# Choice of biaxial strain in the (001) plane for a required band gap in Nb2O5 (Pmm2)

For Nb2O5 (Pmm2), which biaxial strain in the (001) plane gives a band gap of 1.33 eV within 0.01 eV? Calculations with PBE in Quantum ESPRESSO 7.5 answer this. The run grid is fixed at 0, +1.5, +3 and +4.5 %. Points between these settings cannot be run.

First run, at 0 %: 1.38 eV. The first run used a setting at the end of the range. Its result was too high. Only settings on one side remain. The next run uses +1.5 %. It gives 1.33 eV. That meets the target of 1.33 eV within the tolerance. No further runs are needed.